**Identifying a crystal of specified maximum zone-centre phonon frequency without LO shift among crystals of two elements**

Calculations with PET-OMAD-S, performed in UPET for one candidate at a time, are used to find which of 12 crystals of two elements has a maximum zone-centre phonon frequency without LO shift of 791.41 cm⁻¹ to within 20.00 cm⁻¹. The mean nearest-neighbour distance of each candidate is known from earlier calculations and is listed below.

```
candidate,mean nearest-neighbour distance (Å)
Au2Pb (cubic Laves),2.97
LiTl (CsCl type),2.96
Ga2S3 (Cc),2.25
NiH (P4_2/mmc),1.64
Si7Ge (P-43m),2.36
FeSe2 (Pnnm),2.33
HfO2 (I4_1/amd),2.05
NiB (Pnma),1.94
ZnS (zinc blende),2.32
LiMg (CsCl type),2.95
TaW (Fd-3m),2.78
HfGe (rock salt),2.68
```

The choice of candidates is guided by earlier results for crystals of two elements, in which a larger mean nearest-neighbour distance mostly accompanies a lower maximum zone-centre phonon frequency without LO shift. Ga2S3 is calculated first. Its maximum zone-centre phonon frequency without LO shift is 393.05 cm⁻¹. This is too low, so a crystal with a smaller mean nearest-neighbour distance is taken next. The choice is NiB, with a mean nearest-neighbour distance of 1.94 Å, and it gives 781.95 cm⁻¹. This result matches the target within the tolerance, so the crystal is the one being looked for. The search required two runs.